# Crystals that contain gallium: search by band gap

The task is to find, among 9 crystals that contain gallium, one with a band gap within 0.10 eV of 4.60 eV. Each candidate requires a separate G0W0@LDA calculation in ABINIT. Crystal structures were relaxed beforehand with r2SCAN.

For every candidate the mean atomic mass is available in advance:

| candidate | mean atomic mass (u) |
|---|---|
| YGaN2 (P-4m2) | 46.7 |
| GaP (zinc blende) | 50.3 |
| GaBN2 (P-4m2) | 27.1 |
| GaAlP2 (P-4m2) | 39.7 |
| GaAl3N4 (P3m1) | 25.8 |
| GaBP2 (P-4m2) | 35.6 |
| GaAlN2 (P3m1) | 31.2 |
| GaInP2 (P-4m2) | 61.6 |
| GaAs (wurtzite) | 72.3 |

Earlier results for crystals that contain gallium show that those with a higher mean atomic mass mostly have a smaller band gap. This guides the choice of the next candidate. Calculation begins with GaBP2, which gives 1.31 eV. Since the value lies below the target, GaAl3N4 is chosen for its lower mean atomic mass of 25.8 u. It yields 4.88 eV. A straight line through the last two results puts the target at a mean atomic mass of about 26.6 u. Of the crystals left, GaBN2 comes nearest, with 27.1 u, and gives 4.57 eV. This is the crystal sought. The search is complete after three runs.